To find the pressure at which Sr2ZrNbO6 (P4/mmm) has a volume per atom of 13.3 Å³ within 0.1 Å³, runs at several settings are calculated with PBE in VASP 6.6.1. Calculations are available only at 0, 2, 4 and 8 GPa.

Starting at 0 GPa, the result is 14.0 Å³.
So far the value is too high. It is known that pressure lowers the volume per atom, and this points to 2 GPa as the next setting. The calculation there gives 13.8 Å³.
On a straight line through the last two runs, the target falls at roughly 7.0 GPa. The next run is therefore at 8 GPa, which gives 13.4 Å³.
Since the value is now within the tolerance, no further runs are needed. The search took three runs in all.